Among 8 crystals of space group Pmm2, one with a mean nearest-neighbour distance of 2.15 Å (tolerance 0.02 Å) is sought. Candidates are calculated one after the other with HSE06 in the unnamed plane-wave code.

Known values of the mean atomic mass for the candidates are collected in this table.

```
candidate    mean atomic mass (u)
Nb2SeS                      74.21
Hg4SeS3                    122.19
InCuSeS                     72.35
AlGa3As3P                   61.49
Cd4SeS3                     78.10
HfTa2NbN4                   86.17
Ga2In2Sb3As                101.16
HfTi2VN4                    47.65
```

Earlier results for crystals of space group Pmm2 show that those with a higher mean atomic mass mostly have a larger mean nearest-neighbour distance. This guides the choice of the next candidate.

The search begins with Nb2SeS. Its calculated mean nearest-neighbour distance is 2.52 Å. The result lies above the target. We therefore move to a lower mean atomic mass and calculate HfTi2VN4 (47.65 u), which yields 2.11 Å. This is too low, so a crystal with a higher mean atomic mass is next: AlGa3As3P, whose mean atomic mass is 61.49 u. It gives 2.43 Å. The search ends here without a match. Based on the results so far and the rule that guided the search, the wanted crystal should have a mean atomic mass between 47.65 u and 61.49 u, but none of the untried candidates falls in that range. The closest result came from HfTi2VN4, at 2.11 Å.